Picking one of the niobium-doped crystals by its change in volume per atom

The task is to find, among 9 niobium-doped crystals, a crystal with a change in volume per atom of 1.04 % give or take 0.05 %. We work through the candidates one by one, using LDA in the unnamed plane-wave code.

Earlier calculations provide the distance to the site's neighbours of every candidate, as listed here.

```
candidate,crystal structure,defect,mean distance to neighbours (Å)
HfB2,P6/mmm,"Nb-doped, cell of 24 atoms",2.461
SiGe2Sn,P3m1,"Nb-doped, +2% biaxial strain in the (0001) plane, cell of 36 atoms",2.497
TiTa3C3,R3m,"Nb-doped, cell of 28 atoms",2.224
ZrTiO4,I-4m2,"Nb-doped, −1% biaxial strain in the (001) plane, cell of 30 atoms",1.977
TaAu3Te2S2,Cmm2,"Nb-doped, −0.8% biaxial strain in the (010) plane, cell of 32 atoms",2.327
TaRe,Cmmm,"Nb-doped, cell of 32 atoms",2.724
TiAlCu2,Heusler,"Nb-doped, cell of 32 atoms",2.607
MoN,P6_3/mmc,"Nb-doped, cell of 32 atoms",2.137
MnMoO4,P2/c,"Nb-doped, cell of 24 atoms",1.981
```

When choosing among niobium-doped crystals, it helps that a larger distance to the site's neighbours has mostly gone with a smaller change in volume per atom in earlier results for such crystals. We let this guide the search.

We begin with Nb-doped MoN, which gives 0.49 %. The value lies below the target, so we turn to Nb-doped ZrTiO4, whose distance to the site's neighbours of 1.977 Å is smaller. It comes out at 1.05 %. So this crystal is the one we were searching for, and we can stop here.